The question is at which biaxial strain in the (100) plane the minimum direct gap of BaO2 (I4/mmm) reaches 4.669 eV, within 0.003 eV. I answered it with calculations using PBE0@PBE in GPAW. Structures came from an earlier relaxation with PBEsol. Runs were only possible at -1.6, -0.8, 0, +0.8 and +1.6 %, so the answer is limited to those points.

I began at -0.8 % and got 4.618 eV. Since the value is too low and a single point gives no direction, I tried -1.6 % next, which gives 4.573 eV. The last two results, joined by a straight line, hit the target at roughly +0.11 %. So next is 0 %, giving 4.659 eV. Still short of the target after a step the right way, so the run goes on to +0.8 %. It gives 4.668 eV. That is within tolerance of the target, so the search stops here.